# Strain along [110] under uniaxial stress required for a target transverse strain in CsSnIBr2 (P4/mmm)

At which strain along [110] under uniaxial stress does the transverse strain of CsSnIBr2 (P4/mmm) reach 0.3 %, within 0.1 %? Calculations with r2SCAN in GPAW 26.7.0 answer this. Runs are available only at -2, -1, +1 and +2 %.

A first calculation at -2 % yields 0.7 %. It is known that a crystal that is stretched in one direction usually shrinks across it. The value so far being too high, -1 % was chosen next and gave 0.3 %. This meets the target of 0.3 % within the tolerance, and the search stops after two runs.